Goal: find the pressure at which CuBiSeO (P4/nmm) has a minimum direct gap of 0.421 eV, within 0.020 eV. We use LDA calculations in CP2K 2026.2. The data set covers 0, 2.5, 5, 7.5 and 10 GPa and no other settings.

The first run, at 0 GPa, gives 0.298 eV.

The first result, from an end setting, was too low. Settings on one side are all that is left. We try 5 GPa next. The result is 0.530 eV.

A linear estimate from the last two runs gives about 2.7 GPa. We run at the nearest setting, 2.5 GPa, and get 0.424 eV.

That is within the tolerance. In total the search took three runs.